The task is to find the pressure at which the change in volume per atom of TaMoSe2S2 (P3m1) reaches -4.6 %, within 0.3 %. This is answered by calculations with PBE+D3(BJ) in VASP. Only the settings 1.5, 3, 4.5 and 6 GPa are available for the runs.

The initial calculation at 1.5 GPa yields -2.7 %. The first run, at the extreme setting, gave a value that was too high, which leaves only one direction open. The run at 4.5 GPa comes next and yields -6.6 %.

Drawing a straight line through the last two points puts the target near 3.0 GPa. The next run is therefore made at 3 GPa, the nearest available setting, and gives -4.8 %. This result is acceptable within the tolerance, which ends the search.

The table below summarises every run described so far, arranged in the order of execution.

| pressure (GPa) | change in volume (%) |
|---|---|
| 1.5 | -2.7 |
| 4.5 | -6.6 |
| 3 | -4.8 |